# Search among crystals of space group I4mm for a crystal with a specified formation energy

To identify a crystal with a formation energy of -0.739 eV/atom (tolerance 0.090 eV/atom) among 13 crystals of space group I4mm, SevenNet-l3i5 calculations were run in SevenNet for one candidate at a time. Values of the mean nearest-neighbour distance from earlier calculations are given for all candidates in the table that follows.

| candidate | mean nearest-neighbour distance (Å) |
|---|---|
| Ca3NbAlO7 | 2.028 |
| Nb2VCN2 | 2.110 |
| Sr3NbAlO7 | 2.095 |
| Mg4SnTe2S3 | 2.614 |
| KScIrO4 | 2.019 |
| BaSr3Nb2Al2O12 | 2.118 |
| CeNi2SiGe | 2.488 |
| BaCdPbO4 | 2.187 |
| CoNiRuSi6 | 2.336 |
| Ba3NbAlO7 | 2.161 |
| K2OsBrF5 | 2.231 |
| LuYMgO4 | 2.023 |
| ZrRuPb2O6 | 2.165 |

Earlier results for crystals of space group I4mm had shown a tendency for those with a larger mean nearest-neighbour distance to have a higher formation energy as well, and the search made use of this.

The first candidate was LuYMgO4, for which the formation energy came out as -3.073 eV/atom. The result was too low, so a crystal with a larger mean nearest-neighbour distance was chosen next: CeNi2SiGe, with a mean nearest-neighbour distance of 2.488 Å. It gave -0.746 eV/atom. This crystal met the requirement, and the search ended after two runs.